This search covered 13 crystals that contain tantalum and sought a formation energy of −2.3027 eV/atom, within 0.1000 eV/atom. Each candidate was calculated individually with PW91 using VASP 6.6.1. Values of the mean nearest-neighbour distance from earlier calculations were available for all candidates and are given below.

| candidate | structure | mean nearest-neighbour distance (Å) |
|---|---|---|
| TaIr6SiGe | P-6 | 2.604 |
| Ta2WN3 | P-6 | 2.083 |
| TaNbBi2 | Pc | 2.892 |
| TaWSi3Ge | Amm2 | 2.672 |
| TaSbO5 | Pm | 1.938 |
| TaNbO5 | Pm | 1.946 |
| Ba3SrTaNbO9 | P3m1 | 2.180 |
| TaSi | CsCl type | 2.735 |
| KLiTaNbO6 | R3 | 2.010 |
| TaV | CsCl type | 2.746 |
| LaTaO4 | P-4m2 | 2.169 |
| TaNb3W4 | Cmmm | 2.759 |
| Na2TaZnO4 | P-6m2 | 2.041 |

The selection relied on a trend observed earlier for crystals that contain tantalum: where the mean nearest-neighbour distance was larger, the formation energy was mostly higher as well.

We began with TaIr6SiGe, which gave −0.2140 eV/atom. To lower the result, we selected TaNbO5, whose mean nearest-neighbour distance of 1.946 Å was smaller, and obtained −2.7748 eV/atom. From a straight line through the two latest results, the target was expected near a mean nearest-neighbour distance of 2.067 Å. We therefore calculated Ta2WN3, with 2.083 Å, and obtained −0.7889 eV/atom. A straight line through the last two results placed the target at a mean nearest-neighbour distance of about 1.979 Å. Of the remaining candidates, KLiTaNbO6 came closest, with 2.010 Å, and gave −2.6746 eV/atom. Drawing a straight line through the last two results gave an estimated mean nearest-neighbour distance of about 2.024 Å. The closest remaining candidate was Na2TaZnO4, with 2.041 Å, which gave −1.8941 eV/atom. The search terminated after five runs without identifying the wanted crystal. Its mean nearest-neighbour distance was constrained by the results and the guiding rule to lie between 2.010 Å and 2.041 Å, yet the untried candidates all lay outside this range. The result closest to it was −2.6746 eV/atom, obtained for KLiTaNbO6.